**Finding the biaxial strain in the (001) plane that gives PbO (P4/nmm) a chosen density**

Target: a density of 9.249 g/cm³ ± 0.005 g/cm³ for PbO (P4/nmm). Setting varied: biaxial strain in the (001) plane. Method: PBE+D3(BJ), run in Quantum ESPRESSO. Only the settings -1.5, -1, -0.5 and 0 % are available for runs.

The first run, at -1 %, gives 9.223 g/cm³.
-1.5 % is chosen next, because the value is too low and stretching a crystal usually lowers its density. It gives 9.248 g/cm³.
The result is close enough to 9.249 g/cm³, and the search is complete after two runs.